To find which of 13 crystals of space group R-3m reaches a minimum direct gap of 4.08 eV within 0.30 eV, the candidates are calculated in turn with PBE0@PBE in GPAW 26.7.0. The calculations start from structures that were relaxed earlier with PBEsol. The search is guided by the mean atomic mass, which is known for each candidate and listed here.

\begin{tabular}{lr}
\hline
candidate & mean atomic mass (u) \\
\hline
KClF2 & 28 \\
NaLaSe2 & 80 \\
RbLuF4 & 56 \\
KYF4 & 34 \\
HgPtF6 & 64 \\
Li2HCl & 13 \\
ZrHfO4 & 56 \\
CdPbS2 & 96 \\
Sr2SO & 56 \\
Cs2O & 94 \\
AlBN2 & 16 \\
MgGeN2 & 31 \\
CaCN2 & 20 \\
\hline
\end{tabular}

The choice of candidates is guided by earlier results for crystals of space group R-3m: there, a higher mean atomic mass mostly comes with a smaller minimum direct gap. The search begins with CaCN2, which gives 6.40 eV. The last result exceeds the target, so RbLuF4 is calculated next, with a higher mean atomic mass of 56 u. It gives 10.51 eV. Contrary to the rule of thumb, RbLuF4 lies further from the target than the previous candidate. This shows that the mean atomic mass is not the only factor, and the search goes on. To bring the value down, the next candidate should have a higher mean atomic mass. The choice is CdPbS2, at 96 u, which gives 2.22 eV. To bring the value up, the next candidate should have a lower mean atomic mass. The choice is NaLaSe2, at 80 u, which gives 4.24 eV. This crystal is the one that was looked for, so the search ends here.